# What strain along [100] under uniaxial stress brings the volume per atom of ScNbO4 (Cmmm) to a target value

Using PBE in the unnamed code, I searched for the strain along [100] under uniaxial stress at which ScNbO4 (Cmmm) has a volume per atom of 12.21 Å³, within 0.01 Å³. Keep in mind that calculations could only be done for -0.75, 0, +0.75 and +1.5 %.

The first run, at 0 %, gives 12.11 Å³. So far the result is too low, and stretching a crystal usually gives it more volume. That points to +1.5 %, and running it gave 12.24 Å³. The target lies between the results at 0 % and +1.5 %, so the next run is at +0.75 %, in between. It gives 12.17 Å³. In the end no available setting works. The target, 12.21 Å³, lies between the results of the neighbouring settings +0.75 % and +1.5 %, and both fall outside the tolerance. +1.5 % is closest, at 12.24 Å³, and a straight-line estimate between the two puts the target near +1.18 %.